We have 11 crystals of three elements and want one with a volume per atom of 10.3 Å³, allowing 0.7 Å³. Calculations with PBEsol in the unnamed plane-wave code are made for one candidate at a time. For every candidate the mean atomic mass is known beforehand, and we list it below.

| candidate | structure | mean atomic mass (u) |
|---|---|---|
| ZnAgN | P6_3/mmc | 62.42 |
| GdZnTl | P6_3/mmc | 142.34 |
| Sn2SeS | R-3m | 87.11 |
| Cd10Se9S | Cm | 93.34 |
| Cs2SnF6 | Fm-3m | 55.39 |
| ZrGeO4 | I4_1/a | 37.98 |
| GeSnTe2 | P3m1 | 111.63 |
| TaNbS5 | P1 | 62.02 |
| Zn6Ni5Au | Pmmm | 73.56 |
| Al5InSb6 | C222 | 81.69 |
| MnNi3O4 | P2/m | 36.88 |

Among crystals of three elements, a higher mean atomic mass has mostly gone together with a larger volume per atom in earlier results, and this guides our choice.

Starting with Cd10Se9S, we obtain 27.8 Å³.

Too high, then, and so the next candidate should have a lower mean atomic mass. We take MnNi3O4 (36.88 u) and find 9.1 Å³.

A straight line through the last two results puts the target at a mean atomic mass of about 40.50 u. Among the crystals left, ZrGeO4 comes nearest, with 37.98 u, and it gives 10.4 Å³.

This value is within the tolerance, so this crystal is the one we wanted.